### Target defect formation energy within point defects in crystals that contain nitrogen

This search covers 11 point defects in crystals that contain nitrogen. It seeks a defect formation energy of 2.73 eV (tolerance 0.20 eV) and calculates it with SevenNet-l3i5 in SevenNet 0.13.0 for one candidate at a time.

Known outward shift of the neighbours of the candidates, from earlier calculations, is listed below.

| candidate | crystal structure | defect | mean outward shift of neighbours (Å) |
|---|---|---|---|
| ZrTiN2 | Pmmn | N vacancy (next to 4 Ti and 2 Zr), cell of 31 atoms | 0.013 |
| Ga3AlN4 | P3m1 | Ga vacancy (site 3 of 3), cell of 31 atoms | 0.185 |
| Ge2SnN4 | P2_1/m | Ge vacancy (site 1 of 2), cell of 27 atoms | 0.099 |
| SiGe3N4O2 | P1 | N vacancy (site 1 of 4), cell of 29 atoms | -0.163 |
| YSc4N5 | C2/m | Sc vacancy (site 1 of 2), cell of 29 atoms | 0.189 |
| TaBiSN2 | P-6m2 | Bi vacancy, cell of 29 atoms | 0.097 |
| AlBN2 | P3m1 | N vacancy (next to 1 B), cell of 35 atoms | 0.045 |
| Si2GeN4 | Imma | Ge vacancy, cell of 27 atoms | 0.087 |
| AlIn2N3 | Cmc2_1 | In-on-Al antisite, cell of 36 atoms | 0.216 |
| InAlN2 | R-3m | In-on-Al antisite, cell of 28 atoms | 0.138 |
| Al7GaN8 | Cm | Al vacancy (site 2 of 7), cell of 31 atoms | 0.505 |

Guide for point defects in crystals that contain nitrogen, from earlier results: a larger outward shift of the neighbours mostly comes with a higher defect formation energy.

The search starts with the Ge vacancy in Ge2SnN4, which gives 8.93 eV. Too high. Next comes the N vacancy in SiGe3N4O2, with a smaller outward shift of the neighbours of -0.163 Å, giving 2.34 eV. Below the target. A larger outward shift of the neighbours is tried with the N vacancy in ZrTiN2 (0.013 Å), which gives 2.83 eV. With this result the search is complete: this crystal meets 2.73 eV.